Finding the thickness of a hydrogen-capped film with (110) faces at which the electron affinity of Si (diamond) is 3.708 eV, within 0.020 eV, took several PBE calculations in VASP, which I describe below. Bear in mind that the calculations can be set up at 3.9, 7.7, 11.6 and 15.5 Å and at no other settings.

I started at 3.9 Å and got 3.003 eV.

Because the run at the end of the range already gave too low a value, the remaining candidates all lay on one side of it. Of those, 11.6 Å was next, and it gave 3.706 eV. Since this lies within the tolerance, the search was complete after two runs.